# VWS4 (single layer): solving for the biaxial strain in its plane that yields a given work function

This search looks for the biaxial strain in its plane that brings the work function of VWS4 (single layer) to 5.89 eV within 0.01 eV, using VASP 6.6.1 with PBE. The settings available for a run are -3, -1.5, 0, +1.5 and +3 %, and nothing in between.

The first run, at 0 %, gives 5.83 eV.

Since the result falls short and a single run shows no direction, we check +1.5 % as well. There the value is 5.89 eV.

This meets the target within the tolerance. The search took two runs in total.